Band gap target across crystals of space group P3m1 that contain sulfur

Search across 10 crystals of space group P3m1 that contain sulfur. Target band gap: 0.991 eV ± 0.040 eV. Each candidate is run with LDA in GPAW 26.7.0. All structures were relaxed with rVV10 before these calculations. Mean atomic mass is already known for all candidates:

```
candidate,mean atomic mass (u)
ZrSnSeS3,64.2
Re2SeS3,91.3
PtMoTe2S2,101.7
TaMoTe2S2,99.4
Sc3GeSbS7,46.1
Ta2NbWTe3Se2S3,106.3
ScGeSnSbS5,57.6
PtSO,81.0
ScGeSnSbSe2S3,68.0
WMoTe3S,115.8
```

Guide for the selection: in earlier results for crystals of space group P3m1 that contain sulfur, mean atomic masses and band gaps mostly move in opposite directions. TaMoTe2S2 is run first and gives 0.000 eV. This lies below the target. A crystal with a lower mean atomic mass is tried next: Sc3GeSbS7, at 46.1 u. The result is 1.145 eV. Straight-line estimate for mean atomic mass: 53.3 u. Of the remaining crystals, ScGeSnSbS5 (57.6 u) comes closest. Result 0.624 eV. After three runs, the search stops here. The trend in the results and the search rule place the wanted mean atomic mass between 46.1 u and 57.6 u, and no untried crystal has a value there. The nearest was Sc3GeSbS7's, at 1.145 eV.